Take ScIr (CsCl type). Which share of Sc replaced by Al gives it a density of 12.13 g/cm³, to within 0.07 g/cm³? We'll find out by running PET-OMAD-S in UPET 0.3.1. We can't pick any setting we like. We can run at 0, 25, 50, 75 and 100 %, and only there.

We start at 25 %. That gives 12.52 g/cm³.

That's too high. One run doesn't tell us which way to go. So we try 75 % next. It gives 13.24 g/cm³.

That moved us away from the target. So next is 0 %, on the other side. We get 12.15 g/cm³.

That is within the tolerance. We stop here.